# Finding the biaxial strain in the (001) plane that gives Cs2AgBiBr6 (Fm-3m) a target volume per atom

The task was to determine at which biaxial strain in the (001) plane Cs2AgBiBr6 (Fm-3m) has a volume per atom of 34.8 Å³ to within 0.1 Å³. I answered it with LDA runs in SIESTA 5.4.2. My runs are restricted to a fixed set of settings, namely -1.2, 0, +1.2 and +2.4 %.

Starting point: 0 %, result 33.6 Å³. The value so far is too low. Since stretching a crystal usually gives it more volume, I moved to +2.4 %, which gave 34.8 Å³. The result lies within the tolerance of the target, so no further runs are needed.